## PdPtGe (Pm): finding the share of Ge replaced by Si that gives a chosen density

At what share of Ge replaced by Si does the density of PdPtGe (Pm) reach 13.219 g/cm³, within 0.040 g/cm³? Calculations with r2SCAN in the unnamed plane-wave code answer this question. Calculations can be run only at the settings 0, 33.3, 66.7 and 100 %.

At 0 %, the calculation yields 13.546 g/cm³. With the first run at the edge of the range and its value too high, one side of the range is closed. The next run is at 66.7 %. Its value is 13.017 g/cm³. A linear estimate from the last two runs puts the target near 41 %. We run at 33.3 %, the closest available setting, and obtain 13.209 g/cm³. This value is close enough to the target of 13.219 g/cm³. No further run is needed.